This section traces a search for the strain along [100] under uniaxial stress at which the volume per atom of SiGe (Imm2) equals 21.14 Å³, within 0.02 Å³, based on PBEsol calculations performed in VASP. No settings other than -1.6, -0.8, 0, +0.8 and +1.6 % were considered in the runs.

At +0.8 %, the initial run returns 21.36 Å³. The current value is too high, and the physics offers a clear guide here: stretching a crystal usually gives it more volume. Following this, the search turns to 0 %, where the value is 21.26 Å³. Fitting a straight line to the last two results gives an estimate of about -0.96 %. The nearest available choice is -0.8 %, where the calculation returns 21.15 Å³. With the result now inside the tolerance, the search ends. It required three runs in all.